The question was which of 12 crystals of space group R3m that contain selenium reaches a transverse speed of sound of 1.70 km/s within 0.03 km/s, and we answered it by calculating one candidate at a time with PET-OMAD-S in UPET. Earlier calculations give the mean nearest-neighbour distance of each candidate, listed below.

```json
[
  {"candidate": "ZnCdSeS", "mean nearest-neighbour distance (Å)": 2.40},
  {"candidate": "Al4TeSeC2", "mean nearest-neighbour distance (Å)": 2.11},
  {"candidate": "ZnCd3Te3Se", "mean nearest-neighbour distance (Å)": 2.61},
  {"candidate": "CdSnSe2", "mean nearest-neighbour distance (Å)": 2.69},
  {"candidate": "Mg5Te3Se2", "mean nearest-neighbour distance (Å)": 2.66},
  {"candidate": "Zn3CdSe3S", "mean nearest-neighbour distance (Å)": 2.41},
  {"candidate": "Zn5Te2Se3", "mean nearest-neighbour distance (Å)": 2.48},
  {"candidate": "AgSbTeSe", "mean nearest-neighbour distance (Å)": 2.85},
  {"candidate": "Zn2Cd3Se2S3", "mean nearest-neighbour distance (Å)": 2.42},
  {"candidate": "MgHgTeSe", "mean nearest-neighbour distance (Å)": 2.68},
  {"candidate": "Ge4PbTe2Se3", "mean nearest-neighbour distance (Å)": 2.81},
  {"candidate": "GeSnTeSe", "mean nearest-neighbour distance (Å)": 2.86}
]
```

For crystals of space group R3m that contain selenium, earlier results show a lower transverse speed of sound mostly where the mean nearest-neighbour distance is larger, so this trend guides the search. The first candidate is Al4TeSeC2, whose transverse speed of sound comes out as 3.05 km/s. This is too high, so we turned to a crystal with a larger mean nearest-neighbour distance: Ge4PbTe2Se3, whose mean nearest-neighbour distance is 2.81 Å, gives 1.32 km/s. A linear estimate from the last two results points to a mean nearest-neighbour distance of about 2.66 Å. Among those left, Mg5Te3Se2 (2.66 Å) is closest, with a result of 1.70 km/s. This is within the tolerance, so the crystal sought has been found after three runs.